# Search for a given Debye temperature in crystals that contain hafnium

The search covers 13 crystals that contain hafnium for a Debye temperature of 412 K, within 10 K. Each candidate is run separately with PET-OMat-S in UPET 0.3.1. Each candidate's mean atomic mass is known beforehand and listed below.

\begin{tabular}{lr}
\hline
candidate & mean atomic mass (u) \\
\hline
HfAl3 (I4/mmm) & 64.86 \\
Hf3NbO8 (P2/m) & 63.03 \\
Zr2HfW3N6 (P-6) & 83.04 \\
HfNb4C3 (P6\_3/mmc) & 73.27 \\
Zr3HfAl2C2 (P3m1) & 66.27 \\
HfNbSi2 (R-3m) & 81.89 \\
ZrHfAlAsTe2 (P-4m2) & 104.47 \\
HfNi4AsP (Cmmm) & 74.17 \\
ZrHfAl4C5 (R3m) & 39.79 \\
HfW5N6 (C2/m) & 98.48 \\
HfTi2C3 (P-3m1) & 51.71 \\
Hf2WC3 (I4/mmm) & 96.14 \\
ZrHf2MoC4 (C2/m) & 74.02 \\
\hline
\end{tabular}

Earlier results for crystals that contain hafnium show that a higher mean atomic mass mostly goes with a lower Debye temperature, which guides the choice.

First up is Hf2WC3, at 525 K.

To come down, the next choice is ZrHfAlAsTe2, whose mean atomic mass of 104.47 u is higher. It gives 305 K.

The linear estimate from the last two results is a mean atomic mass of about 100.42 u. The closest remaining candidate is HfW5N6, at 98.48 u: 416 K.

This crystal fits the target, so the search stops here.